We looked for a crystal among 9 crystals of space group R3m that contain phosphorus whose formation energy is -0.4447 eV/atom, within 0.0100 eV/atom, calculating one candidate at a time using PBE in the unnamed plane-wave code.

The mean atomic mass of every candidate is already known and is listed below.

| candidate | mean atomic mass (u) |
|---|---|
| GaIn3As2P2 | 78.25 |
| AlInSbP | 73.63 |
| In3BAs2P2 | 70.88 |
| Ga7As6P | 69.18 |
| Ti2GaNi2P | 52.30 |
| In4SbAsP2 | 89.74 |
| In7As6P | 91.73 |
| Al7As6P | 47.81 |
| GaInSbP | 84.32 |

For crystals of space group R3m that contain phosphorus, previous calculations suggest a simple rule: where the mean atomic mass is higher, the formation energy is mostly higher. The next candidate is picked accordingly.

The first candidate is In7As6P, whose formation energy comes out at -0.2367 eV/atom. Above the target, so the search turns to a lower mean atomic mass. For AlInSbP, with a mean atomic mass of 73.63 u, the result is -0.2398 eV/atom. Too high, so we looked for a lower mean atomic mass. The choice is Ti2GaNi2P, whose mean atomic mass is 52.30 u, and the result is -0.7115 eV/atom. A linear estimate from the last two results points to a mean atomic mass near 64.36 u. The closest remaining candidate is Ga7As6P, at 69.18 u, which yields -0.3568 eV/atom. After four runs, the search stops without a match. Going by the results so far and the rule that guided the search, the crystal we want should have a mean atomic mass between 52.30 u and 69.18 u, but none of the candidates not yet computed falls in that range. The closest result came from Ga7As6P, at -0.3568 eV/atom.